Which biaxial strain in its plane gives WTeSe (single layer) a minimum direct gap of 1.425 eV, allowing 0.010 eV? The answer comes from calculations with PBEsol, run in VASP 6.6.1. Runs can only be done at -0.5, 0, +0.5 and +1 %. Nothing in between is available.

The search begins at 0 %, with a result of 1.494 eV. Too high so far, and one run alone gives no direction. At +0.5 %, the second run yields 1.431 eV. This lies within the tolerance, and the search ends.